### Search over pressure for a specified lattice parameter c of LiCuCl2 (R-3m)

The task is to find the pressure at which the lattice parameter c of LiCuCl2 (R-3m) reaches 16.4858 Å, to within 0.0500 Å. Calculations with PBE in the unnamed code are used to answer it. Runs are limited to 0, 3, 6, 9 and 12 GPa, and no intermediate settings are available.

At 9 GPa the result is 16.7046 Å. With the current result too high, the search moves to 12 GPa, because pressure usually shortens the lattice parameters. The new value is 16.5183 Å. The value falls within tolerance, which concludes the search after two runs.